This study searches for the biaxial strain in the (0001) plane that brings the volume per atom of TiFeO3 (R3c) to 10.533 Å³, to within 0.010 Å³, using PBE calculations in VASP. Runs can be performed at -1, -0.5, 0, +0.5 and +1 %, and at no settings in between.

The search begins at 0 %, with a result of 10.432 Å³.

At this point the result is too low. It is known that stretching a crystal usually gives it more volume. This points the search toward +1 %, where the value is 10.540 Å³.

This meets the target of 10.533 Å³ within the tolerance, so the search stops after two runs.